The aim is to find the biaxial strain in its plane that brings the maximum zone-centre phonon frequency without LO shift of GeSnSe2S2 (single layer) to 332.50 cm⁻¹, to within 1.00 cm⁻¹. Each run is a calculation with PET-OMAD-S in UPET. Calculations are available only at -2.4, -1.2, 0, +1.2 and +2.4 %.

Starting at 0 %, the result is 339.50 cm⁻¹.

The result lies above the target. Since one run cannot show the direction, a second one is made at +2.4 %. It yields 324.21 cm⁻¹.

By a linear estimate from the last two runs, the target lies at about +1.1 %. The closest setting that can be used is +1.2 %, and it gives 331.95 cm⁻¹.

With 331.95 cm⁻¹ at +1.2 %, the target is met. The search needed three runs.